### Search over biaxial strain in the (0001) plane for a target volume per atom of MoSeS (R3m)

For MoSeS (R3m), the question was at which biaxial strain in the (0001) plane its volume per atom would equal 18.81 Å³, within 0.03 Å³. It was answered with SevenNet-0+D3(BJ) calculations run in SevenNet 0.13.0. The calculations could be set up only at the following settings: -2, -1, 0, +1 and +2 %.

At 0 %, the first result was 18.50 Å³. The value so far was too low. Since stretching a crystal usually gives it more volume, the next run used +2 %, which gave 18.81 Å³. That value was close enough to 18.81 Å³, and the search stopped there, having taken two runs.